# Target minimum direct gap within crystals that contain carbon: candidate search

The search covers 10 crystals that contain carbon, with a target minimum direct gap of 6.74 eV and a tolerance of 0.07 eV. Calculations are made with PBE+D3(BJ) in VASP, one candidate at a time.

Earlier calculations give the following values of volume per atom for the candidates.

| candidate | structure | volume per atom (Å³) |
|---|---|---|
| CO2 | P4_12_12 | 7.67 |
| SiC | P6_3/mmc | 15.83 |
| Li2Be2SeC | P4mm | 10.60 |
| CaC2 | I4/mmm | 15.64 |
| ScInCS | P3m1 | 20.48 |
| K4PbTeC | R3m | 40.18 |
| NbBiC2 | P6_3mc | 18.44 |
| HgH4C4N2Cl2 | C2/m | 13.18 |
| Si2CO2 | I-4m2 | 10.74 |
| GaBiCS | R3m | 22.12 |

The choice is guided by a trend seen in earlier results for crystals that contain carbon: as the volume per atom rises, the minimum direct gap mostly falls.

The first candidate is Si2CO2, with a minimum direct gap of 2.77 eV.

The result is too low. CO2, whose volume per atom is smaller at 7.67 Å³, follows and gives 6.70 eV.

The crystal sought is thus identified after two runs.